Suppose we need a volume per atom of 11.8 Å³, within 0.4 Å³, and have 13 crystals that contain molybdenum to choose from. Using PBEsol in the unnamed code, we calculate the volume per atom of one candidate after another.

We already have the mean atomic mass for all of them, as listed below.

```json
[
  {"candidate": "ZrVMo2 (P2/m)", "mean atomic mass (u)": 84},
  {"candidate": "TiMoSi (P3m1)", "mean atomic mass (u)": 57},
  {"candidate": "TaMo2CN2 (P-6m2)", "mean atomic mass (u)": 69},
  {"candidate": "HfTi2MoSi4 (Pm)", "mean atomic mass (u)": 60},
  {"candidate": "Ga3Mo2 (P4/m)", "mean atomic mass (u)": 80},
  {"candidate": "BaMo3Se3 (P6_3/m)", "mean atomic mass (u)": 95},
  {"candidate": "WMo3O12 (P4)", "mean atomic mass (u)": 41},
  {"candidate": "Ti3MoSi2C6 (C2)", "mean atomic mass (u)": 31},
  {"candidate": "CsLiMoSe4 (F-43m)", "mean atomic mass (u)": 79},
  {"candidate": "TiMoGe (P-62m)", "mean atomic mass (u)": 72},
  {"candidate": "Ti3Co7Mo3 (R3m)", "mean atomic mass (u)": 65},
  {"candidate": "TaW2Mo (Heusler)", "mean atomic mass (u)": 161},
  {"candidate": "Zr2MoC2N (P3m1)", "mean atomic mass (u)": 53}
]
```

For crystals that contain molybdenum, earlier results suggest that the volume per atom is mostly larger when the mean atomic mass is higher. We let this guide the search.

Starting with TiMoGe, we get a volume per atom of 15.4 Å³.

The result is above the target, so we move to a lower mean atomic mass. The crystal HfTi2MoSi4, at 60 u, gives 14.8 Å³.

Since the value is too high, the next candidate has a lower mean atomic mass: Zr2MoC2N with 53 u, giving 11.6 Å³.

That is close enough to the target of 11.8 Å³, so this crystal is the answer.